Which of 15 crystals of space group Pm that contain nitrogen has a band gap of 2.7 eV, within 0.1 eV? To answer this, I calculated the band gap of one candidate after another with PBE in the unnamed code. From earlier calculations, I have the following values of volume per atom for the candidates.

| candidate | volume per atom (Å³) |
|---|---|
| Si4GePbN8 | 12.1 |
| ZnAl6SiN8 | 10.6 |
| HfSi4GeN8 | 12.0 |
| Si2GeSn3N8 | 14.1 |
| ZrHfCN | 12.4 |
| Si5GeN8 | 11.0 |
| HfSi5N8 | 11.6 |
| Hf4GeSnN8 | 15.6 |
| Ga2In2As3N | 22.8 |
| ZrSi2N4 | 12.4 |
| ZrSn2N4 | 17.2 |
| SiGeSn4N8 | 15.2 |
| Si3Ge3N8 | 11.6 |
| SiGe5N8 | 12.4 |
| GaIn2BN4 | 12.4 |

For crystals of space group Pm that contain nitrogen, earlier calculations show that the band gap mostly falls as the volume per atom rises: a larger volume per atom usually comes with a smaller band gap. This guided my choice.

For the first candidate, SiGe5N8, the calculation gives 2.2 eV.

Since the result falls short of the target, the next candidate has a smaller volume per atom. I took Si5GeN8 (11.0 Å³) and obtained 3.9 eV.

Linearly, the last two results suggest a volume per atom of roughly 12.0 Å³. The nearest remaining candidate, HfSi4GeN8 (12.0 Å³), gives 2.7 eV.

This crystal is therefore the one I was looking for.